This entry tracks a search for the thickness of a film with (11-20) faces that brings the minimum direct gap of ZnCdO2 (P3m1) to 2.711 eV, within 0.030 eV, using PBEsol0 calculations in the unnamed plane-wave code. The geometries used here come from an earlier relaxation with PBEsol, not with the method that produced the tabulated values. Calculations are available only at the following settings: 6.7, 10.1, 13.5 and 16.8 Å.

At 16.8 Å, the starting point, the result is 2.461 eV.

The first run sat at one end of the available settings and its value came out too low. That leaves only the settings on one side, so the next run uses 10.1 Å, which gives 2.706 eV. This is within the tolerance of the target, so the search stops here after two runs.